Searching crystals that contain indium for a specified longitudinal speed of sound

The aim is to identify, among 14 crystals that contain indium, a crystal whose longitudinal speed of sound is 6.1 km/s within 0.1 km/s. Candidates are calculated sequentially with MACE-MPA-0, using MACE.

The table below gives the known mean atomic mass of every candidate.

| candidate | structure | mean atomic mass (u) |
|---|---|---|
| Eu2Al3In | R-3m | 83.3 |
| Mg2AlInP2O10 | P2_1 | 25.8 |
| Sc3AlInN5 | R3m | 34.7 |
| ScAl4Ga2InO12 | P1 | 30.0 |
| Al2Ga3InP6 | P3m1 | 47.0 |
| Nb6InCd | Pm-3 | 98.1 |
| Al3In2Sb2As3 | R3m | 77.9 |
| AlInO3 | R3c | 38.0 |
| GaIn2AsP2 | P3m1 | 72.7 |
| AlGa2InSb4 | Cm | 96.0 |
| Y2InCu3O6 | C2/m | 48.3 |
| Al4InSbAs4 | Imm2 | 64.4 |
| InCuAg2 | Pmm2 | 98.5 |
| ScInO3 | cubic perovskite | 41.6 |

Earlier results for crystals that contain indium show that those with a higher mean atomic mass mostly have a lower longitudinal speed of sound. This guides the choice of candidates. The first calculation, for AlInO3, gives 7.0 km/s. This is above the target, so a crystal with a higher mean atomic mass is taken next: Y2InCu3O6, with a mean atomic mass of 48.3 u. It gives 5.5 km/s. From the last two results, a linear estimate locates the target at a mean atomic mass of about 44.2 u. ScInO3, at 41.6 u, is the closest candidate left and gives 6.1 km/s. This meets the target within the tolerance, and the crystal sought is thus identified.